Which of 12 crystals that contain palladium has a maximum atomic spin moment of 3.81 μB, within 0.07 μB? Candidates were calculated one at a time using r2SCAN in VASP 6.6.1. The table below records the density of states near the Fermi level of each candidate, as obtained in earlier calculations.

| candidate | DOS within 0.2 eV of the Fermi level (states/eV per atom) |
|---|---|
| FeCoPd2 (Heusler) | 1.67 |
| FePd3 (Cu3Au type) | 0.60 |
| FeNiPdPt (P2/m) | 0.70 |
| CoNi6Pd (P4/mmm) | 1.07 |
| CoNiPdPt (P2/m) | 0.79 |
| Co6PdRu (Pmm2) | 0.86 |
| V3Pd3Pt2Ge2 (P3m1) | 0.81 |
| MnCoNiPd (Pmm2) | 0.50 |
| FePd2Pt (Heusler) | 0.68 |
| CoPd (WC type) | 0.93 |
| FeNi4Pd2Pt (P4mm) | 0.96 |
| Mn2CoPd (P4/mmm) | 0.33 |

Earlier results for crystals that contain palladium showed that those with a higher density of states near the Fermi level mostly had a smaller maximum atomic spin moment. This trend was used to choose the next candidate.

Run one was done for FeNi4Pd2Pt and gave 3.25 μB.

Since the value fell short of the target, FeNiPdPt was chosen for its lower density of states near the Fermi level of 0.70 states/eV per atom. The result was 3.30 μB.

The value was below the target. MnCoNiPd followed, with a lower density of states near the Fermi level of 0.50 states/eV per atom, and yielded 3.85 μB.

This crystal matched the requirement, and the search ended after three runs.